**CsKMgSe2 (P-4m2): effective electron mass against pressure**

At which pressure does the effective electron mass of CsKMgSe2 (P-4m2) reach 0.42 mₑ, within 0.01 mₑ? Calculations with r2SCAN in GPAW answer this. Calculations can be done for 0, 1.5, 3 and 4.5 GPa and for no other setting.

First run: at 3 GPa, the value is 0.44 mₑ. Too high so far. To find the direction, we try 0 GPa. The result is 0.32 mₑ.

Between 0 GPa and 3 GPa, the value must pass the target. A run at 1.5 GPa gives 0.42 mₑ. This result meets the target. The search stops after three runs.